## A target band gap among crystals that contain arsenic

Which of 13 crystals that contain arsenic has a band gap of 1.89 eV, within 0.10 eV? We calculate the band gap for one candidate at a time with mBJ in VASP 6.6.1. We took the crystal structures as relaxed beforehand with r2SCAN. For every candidate we already know the mean atomic mass, given in the following table.

```json
[
  {"candidate": "Al2GaSb2As", "structure": "Imm2", "mean atomic mass (u)": 74},
  {"candidate": "MgVAsO6", "structure": "Cm", "mean atomic mass (u)": 27},
  {"candidate": "AlGa3SbAs3", "structure": "Amm2", "mean atomic mass (u)": 73},
  {"candidate": "AlIn3SbAsP2", "structure": "Cm", "mean atomic mass (u)": 79},
  {"candidate": "GaAl3As4", "structure": "P-43m", "mean atomic mass (u)": 56},
  {"candidate": "Ta2AsP", "structure": "Cm", "mean atomic mass (u)": 117},
  {"candidate": "Al6As5P", "structure": "Pm", "mean atomic mass (u)": 47},
  {"candidate": "Cd2GeSnAs4", "structure": "I-4", "mean atomic mass (u)": 89},
  {"candidate": "Ca4As2O", "structure": "I4/mmm", "mean atomic mass (u)": 47},
  {"candidate": "In4SbAsP2", "structure": "Pm", "mean atomic mass (u)": 90},
  {"candidate": "BeCdGe2As4", "structure": "I-4", "mean atomic mass (u)": 71},
  {"candidate": "GaAs", "structure": "zinc blende", "mean atomic mass (u)": 72},
  {"candidate": "Rb2KAsF6", "structure": "Fm-3m", "mean atomic mass (u)": 40}
]
```

Previous results for crystals that contain arsenic point to a simple trend, in which those with a higher mean atomic mass mostly have a smaller band gap. The choice of candidates follows this trend. We start with Al6As5P, which gives 2.09 eV. To bring the result down, we choose BeCdGe2As4, whose mean atomic mass is higher at 71 u. The calculation gives 0.94 eV. That is too low, so next comes a crystal with a lower mean atomic mass: GaAl3As4, whose mean atomic mass is 56 u. It gives 1.88 eV. With this result inside the tolerance, the search has found its crystal after three runs.